Which of these 13 crystals that contain titanium reaches a formation energy of -2.529 eV/atom (within 0.090 eV/atom)? We check one candidate after another with PBEsol calculations in GPAW.

From previous calculations, we already know the mean nearest-neighbour distance of every candidate. They are listed below.

```
candidate,mean nearest-neighbour distance (Å)
TiPdSi2 (Pmmm),2.6230
ScTiBi2O6 (R3),2.0773
Ti3Ni3Si2Ge (P-6),2.4110
TiGeSeO2 (Pmm2),2.1009
TiInF4 (P-43m),1.9723
ZrTiSn2O6 (P4/mmm),2.1288
KTi2BiO6 (P4/mmm),2.0972
NaTi2SbC (P4/mmm),2.3075
ZrTiGe2 (Pmmn),2.6454
TiTa6 (R-3),2.8243
Ti3Ta2Al11 (P4mm),2.7511
Ti4CN2 (I-4m2),2.0622
Ti2Al5Ni (P2),2.6720
```

In earlier results for crystals that contain titanium, the crystals with a higher formation energy were mostly the ones with a larger mean nearest-neighbour distance, so we use the mean nearest-neighbour distance to guide the search.

Starting with Ti4CN2, we get -1.419 eV/atom. That is too high. The next candidate, TiInF4, has a smaller mean nearest-neighbour distance (1.9723 Å) and gives -2.482 eV/atom. So this crystal matches within the tolerance, and the search stops here.